Search over share of W replaced by Ti for a target lattice parameter a in WN (wurtzite)

Using PET-OMat-S in UPET 0.3.1, the share of W replaced by Ti is varied until the lattice parameter a of WN (wurtzite) lies within 0.001 Å of 2.937 Å. The available settings were limited to 0, 5.56, 12.5 and 25 %.

A first run is made at 5.56 % and gives 2.941 Å.

A second run at 0 % is needed, because the value is too high and one point alone does not show the direction. It gives 2.934 Å. No available setting reaches the target of 2.937 Å within the tolerance. It lies between the results for the neighbouring settings 0 % and 5.56 %, but neither comes close enough. The closest is 0 %, with 2.934 Å, and a straight line between the two results reaches 2.937 Å at about 2.4 %.